At which pressure does the volume per atom of Zn3Cd2Te4Se (R3m) come to 28.331 Å³, within 0.050 Å³? The question is addressed by calculations with PET-MAD-S 1.6+D3(BJ), carried out in UPET. Runs can be carried out at 0, 0.5, 1, 1.5 and 2 GPa, and at no other settings.

A first calculation is made at 0.5 GPa and gives 29.000 Å³. Given that pressure lowers the volume per atom, and that the present value is too high, the setting 1 GPa follows. Its result is 28.713 Å³. According to a linear estimate from the last two runs, the target lies at about 1.67 GPa. A run at the nearest available setting, 1.5 GPa, gives 28.441 Å³. Since the last step did not go far enough, the setting is moved further in the same direction, to 2 GPa, where the result is 28.182 Å³. The target 28.331 Å³ falls between the results for 1.5 GPa and 2 GPa, which are adjacent settings. Both miss the tolerance. Closest: 1.5 GPa, at 28.441 Å³. A straight line between the two results crosses the target near 1.71 GPa.